**How the pressure must be set to reach the wanted mean nearest-neighbour distance in ZnPbTe2 (R-3m)**

We seek the pressure at which ZnPbTe2 (R-3m) has a mean nearest-neighbour distance of 2.936 Å (tolerance 0.001 Å). The mean nearest-neighbour distance is calculated with PBEsol, using GPAW. The runs are restricted to 0, 0.5, 1 and 1.5 GPa, and no other settings are available.

We start at 0 GPa and obtain 2.945 Å. At present the value is too high. It is known that pressure usually brings the atoms closer together, so the search moves to 1 GPa. This gives 2.927 Å. A straight line through the last two runs reaches the target at about 0.50 GPa. The nearest available setting is 0.5 GPa, which gives 2.936 Å. This is within the tolerance of the target, so the search ends here.